## Crystals of space group P3m1 with a prescribed Debye temperature

Which of the 15 crystals of space group P3m1 has a Debye temperature of 143.02 K, within 10.00 K, is found by calculating candidates in turn with SevenNet-0 in SevenNet 0.13.0. The following table lists the mean atomic mass of the candidates, which is known beforehand.

| candidate | mean atomic mass (u) |
|---|---|
| LiCoIrSi | 71.54 |
| TiMoC | 51.94 |
| Cu2AgRu | 84.01 |
| ScGa2InO6 | 39.52 |
| HgCdSe2 | 117.74 |
| Al3AsN2 | 30.65 |
| Al3SbAs2 | 58.76 |
| Al3NiPt | 66.94 |
| Zn3BeS4 | 41.67 |
| Hg6TeSe5 | 143.83 |
| TaNbC | 95.29 |
| HfTa2CN2 | 96.74 |
| YBiO3 | 69.18 |
| ZrHfNbN3 | 67.44 |
| TaNb3CN3 | 64.21 |

In earlier results for crystals of space group P3m1, the mean atomic mass and the Debye temperature mostly move in opposite directions: a higher mean atomic mass, a lower Debye temperature. This trend guides the search among the candidates.

We start with YBiO3. The result is 284.25 K.

Too high. Next is a crystal with a higher mean atomic mass, namely HfTa2CN2 (96.74 u), which gives 359.76 K.

For HfTa2CN2, the value moved away from the target. This shows that the mean atomic mass is not the only factor. We continue. Since the value exceeds the target, we move to a higher mean atomic mass and take Hg6TeSe5, whose mean atomic mass is 143.83 u. The result is 108.54 K.

The last result is too low, so the next candidate has a lower mean atomic mass: HgCdSe2, with 117.74 u. It gives 138.01 K.

The tolerance is met, and the search ends with this crystal.